Question: which of 12 crystals that contain titanium reaches a band gap of 4.041 eV, to within 0.100 eV? Candidates are run one after another with LAK in VASP. For the structures, we relied on a prior relaxation with HSE06. The table below gives the known mean atomic mass of each candidate.

| candidate | structure | mean atomic mass (u) |
|---|---|---|
| Ba4ZrHfTi2O12 | I4/mmm | 55 |
| SrTiO3 | I4/mcm | 37 |
| SrCaTiPtO6 | I-4 | 47 |
| Ba3Zr2TiO9 | P-3m1 | 52 |
| TiSi3O8 | P3m1 | 22 |
| Ba2HfTiO6 | P4/mmm | 60 |
| Ti3SiO8 | P3m1 | 25 |
| Ba2ZrTiO6 | P4/mmm | 51 |
| TiSiO4 | P6_3mc | 23 |
| Sr2HfTiO6 | I4/m | 50 |
| Ca2TiPtO6 | I4/m | 42 |
| TiO2 | P6_3/mmc | 27 |

Among crystals that contain titanium, a higher mean atomic mass has mostly gone with a smaller band gap in earlier results, and the search uses that as a guide.

Starting with Sr2HfTiO6, we get 3.356 eV. The result is below the target, so the next candidate should have a lower mean atomic mass. Ca2TiPtO6, with 42 u, comes out at 1.473 eV. Against the rule of thumb, Ca2TiPtO6 moved the result away from the target. The mean atomic mass clearly isn't the whole story, so the search goes on. Since that is too low, we pick TiSi3O8, whose mean atomic mass is lower at 22 u. Its result is 5.017 eV. Drawing a straight line through the last two points, the target should sit near a mean atomic mass of 28 u. TiO2 is nearest among those left, with 27 u, and comes out at 4.035 eV. This is the crystal the search was after, found after four runs.